Using LDA in GPAW 26.7.0, we searched for the biaxial strain in the (110) plane at which the band gap of GaN (zinc blende) came to 1.68 eV, within 0.03 eV. We were able to run the calculations at 0, +1, +2 and +3 % and at no other settings.

The first setting tried was 0 %, and the result was 1.84 eV. Since the first run had been at the end of the available settings and its value was too high, the remaining candidates all lay on one side. Running +2 % next gave 1.49 eV. The last two runs, joined by a straight line, pointed to about +0.9 %. Since the nearest available setting was +1 %, the run was made there. It gave 1.67 eV. This met the target of 1.68 eV within the tolerance, so the search was complete.